Which of the crystals that contain gallium has the wanted band gap

This search goes through 11 crystals that contain gallium to find a band gap of 0.6 eV, within 0.1 eV. We calculate the band gap with vdW-DF-cx in Quantum ESPRESSO for one crystal at a time. A relaxation with r2SCAN precedes these calculations and supplies the structures. The following table shows the mean atomic mass, known in advance for every candidate.

| candidate | mean atomic mass (u) |
|---|---|
| GaAgO2 (R-3m) | 52.4 |
| Sc4AlGaIn2N8 (Fmm2) | 38.6 |
| AlGaRh2 (Heusler) | 75.6 |
| NaGaSnS4 (I-4) | 48.5 |
| Al3Ga3SbAs3P2 (Cm) | 58.2 |
| Al2GaAs3 (P3m1) | 58.1 |
| GaRh (CsCl type) | 86.3 |
| GaIn2As3 (P3m1) | 87.4 |
| GaAuSnS4 (I-4) | 73.4 |
| Ga2CuAuSe4 (I-4) | 89.5 |
| Y2GaIn3N6 (Cm) | 56.3 |

Earlier results for crystals that contain gallium guide the search. In these crystals, the band gap is mostly smaller when the mean atomic mass is higher.

1. The first candidate, Sc4AlGaIn2N8, gives 1.4 eV.
2. A higher mean atomic mass should bring the value down, so we try Al2GaAs3 (58.1 u) and find 1.1 eV.
3. This is too high, so the next candidate has a higher mean atomic mass: AlGaRh2, with 75.6 u. It gives 0.0 eV.
4. The value falls short, so the search moves to a lower mean atomic mass. Al3Ga3SbAs3P2, at 58.2 u, returns 0.7 eV.

With 0.7 eV, Al3Ga3SbAs3P2 meets the target of 0.6 eV, and the search ends after four runs.